The aim is a mean nearest-neighbour distance of 2.049 Å (tolerance 0.001 Å) for ZrHfO4 (Pc), to be reached by adjusting the biaxial strain in the (001) plane. All runs are carried out with VASP at the PBEsol level. The available settings are restricted to -1.5, -1, -0.5 and 0 %.

The initial run is carried out at -1 % and gives 2.053 Å.

Because stretching a crystal usually moves its atoms apart, a value that is too high indicates on which side the search should continue. Accordingly, -1.5 % is tried next, and 2.049 Å is obtained.

With this result inside the tolerance, the search is complete after two runs.